At which biaxial strain in the (001) plane does BiAsO4 (I4_1/a) have an in-plane stress of 2.734 GPa, to within 0.500 GPa? Calculations with PET-MAD-S 1.6+D3(BJ) in UPET are used to answer this. At present, the calculations can be carried out at -2, -1, +1 and +2 % only.

The search begins at −1 %, which gives −2.883 GPa.

Our value at this stage is too low, and more stretching needs more tensile stress. The next setting is therefore +2 %, with a result of 4.892 GPa.

The linear estimate through the last two points is about +1.2 %. At +1 %, the nearest setting available, the result is 2.512 GPa.

Here the result falls within the tolerance around the target 2.734 GPa, and the search ends.